## Determination of the pressure at which Ba3Ti2TaO9 (P4/mmm) attains a prescribed lattice parameter a

The following question is considered: at which pressure is a lattice parameter a of 4.0246 Å obtained for Ba3Ti2TaO9 (P4/mmm), within 0.0030 Å? It is answered by calculations with SevenNet-0 in SevenNet 0.13.0. The settings open to calculation are restricted to 0, 3, 6 and 9 GPa.

A value of 4.0691 Å results from the first run, at 0 GPa. Because the current result is too high and pressure usually shortens the lattice parameters, the search proceeds to 3 GPa. The value found there is 4.0470 Å.

If the last two runs are joined by a straight line, the target is reached at about 6.0 GPa. The nearest setting that can be used is 6 GPa, where the value is 4.0250 Å. This value lies within the tolerance of the target, so the search is concluded after three runs.